We want to find the shear strain between [1-100] and [0001] at which AlBPN (R3m) has a band gap of 0.70 eV, give or take 0.01 eV. To find it, we run PBE+D3(BJ) in GPAW. The set of possible runs is limited to 0, +1.5, +3 and +4.5 %.

The first run, at 0 %, gives 0.77 eV.

So the opening run was at the edge of the range, and it gave too high a value. There is no room to go further out, which means every remaining candidate is on one side. We take +1.5 % next and get 0.70 eV.

That meets the target: at +1.5 % we get 0.70 eV, after two runs in total.